This search goes through 17 crystals of space group C2 to find one with a band gap of 3.971 eV within 0.200 eV. Candidates are calculated one by one using MS2 in GPAW. We did not relax the structures with the same method. They had already been relaxed with PBEsol.

We already know the mean atomic mass of all candidates. Here it is:

| candidate | mean atomic mass (u) |
|---|---|
| TaNbC2 | 74.5 |
| TiTaSi3Ge | 64.3 |
| Cu2SeO | 55.5 |
| In2Cu2SeS3 | 66.5 |
| GaIn3Te2Se2 | 103.4 |
| Al3BiO6 | 38.6 |
| SiGeO4 | 27.5 |
| Al2CdTe2Se2 | 82.8 |
| B3BiO6 | 33.7 |
| Ta3Si2Ge4 | 98.8 |
| TiSi2O6 | 22.2 |
| Al2Cu2SeS3 | 44.5 |
| Ga5As3N2 | 60.1 |
| Ge2CO6 | 28.1 |
| Ga5Sb2AsN2 | 69.5 |
| AlB2BiO6 | 35.4 |
| TiGe2O6 | 32.1 |

Within crystals of space group C2, earlier results link the two properties. Crystals with a higher mean atomic mass mostly have a smaller band gap, and we pick the next candidate with this in mind. Our first candidate, Al2Cu2SeS3, gives a band gap of 1.855 eV. That is too low, so we move to a crystal with a lower mean atomic mass: TiSi2O6, at 22.2 u. It gives 4.728 eV. A linear estimate from the last two results points to a mean atomic mass of roughly 28.1 u. The closest candidate left is Ge2CO6, at 28.1 u, which gives 4.162 eV. This is the one we were looking for, found after three runs.